Our question concerns PtS2 (single layer): which biaxial strain in its plane yields a minimum direct gap of 1.83 eV within 0.02 eV? We proceed by running r2SCAN calculations in VASP. Since calculations could be done at 0, +1, +2 and +4 % only, the question must be answered among these values.

The search opens with a run at 0 %, which gives 2.17 eV. Starting from the end of the range gave a value that was too high. That leaves settings on one side only. With +2 % the result is 2.03 eV. A linear estimate based on the last two results gives about +4.9 %. The closest setting available is +4 %, and there the result is 1.82 eV. We have thus reached 1.83 eV within the tolerance, and the search finishes here.

The runs described above are listed below in the order in which they were carried out.

```
strain (%)  minimum direct gap (eV)
0                              2.17
2                              2.03
4                              1.82
```